At which biaxial strain in the (11-20) plane does the minimum direct gap of Mg2Zn3CdO6 (P3m1) equal 1.07 eV, within 0.02 eV? rev-vdW-DF2 calculations in CP2K are used to answer this. The crystal structures had been relaxed with PBEsol before these calculations. Runs are available at -2.4, -1.2, 0, +1.2 and +2.4 % and at no intermediate or further settings.

A first run at 0 % results in 1.34 eV.

The first value exceeds the target. To find which way to go, +2.4 % is tried next, which gives 1.08 eV.

The result is within the tolerance, which ends the search. In total, two runs were needed.